## Search over the strain along [1-100] under uniaxial stress for a target transverse strain of Mg3Cd5 (P3m1)

The question was at which strain along [1-100] under uniaxial stress Mg3Cd5 (P3m1) would have a transverse strain of 1.205 %, to within 0.100 %. Calculations with PBEsol in VASP were used to answer it. We were able to run the calculations at -3, -1.5, +1.5 and +3 % and at no other settings.

A first run was made at −1.5 %. It gave 0.664 %.

At this point the value was too low. From physics, a crystal that is stretched in one direction usually shrinks across it. Following this, −3 % was run next and gave 1.211 %.

This met the target of 1.205 % within the tolerance, so the search was complete.

Interpolating between the runs, exactly 1.205 % would have been reached at about −2.98 %.